Screening crystals of space group P4/mmm for a target density of states near the Fermi level

Calculations with PW91 in GPAW are run on one candidate at a time to find which of 8 crystals of space group P4/mmm has a density of states near the Fermi level of 0.538 states/eV per atom, within 0.009 states/eV per atom.

The table gives the known mean atomic mass for every candidate.

| candidate | mean atomic mass (u) |
|---|---|
| TiTaC2 | 63 |
| ZrTaGe2 | 104 |
| TaNbC2 | 74 |
| ScAlIn2O6 | 40 |
| ZrTaSi2 | 82 |
| ZrTaC2 | 74 |
| MnGa | 62 |
| IrRu | 147 |

Among crystals of space group P4/mmm, a higher mean atomic mass has mostly gone with a higher density of states near the Fermi level in earlier results. The choice follows this. First comes ScAlIn2O6. Its density of states near the Fermi level is 0.356 states/eV per atom. That is too low. The next candidate has a higher mean atomic mass: TiTaC2 (63 u), which gives 0.303 states/eV per atom. The rule of thumb fails for TiTaC2, whose result lies further from the target. The mean atomic mass is not the only factor. The search goes on. As the value is below the target, ZrTaGe2 is chosen next for its higher mean atomic mass of 104 u. It yields 0.537 states/eV per atom. This crystal is the one sought, and the search ends.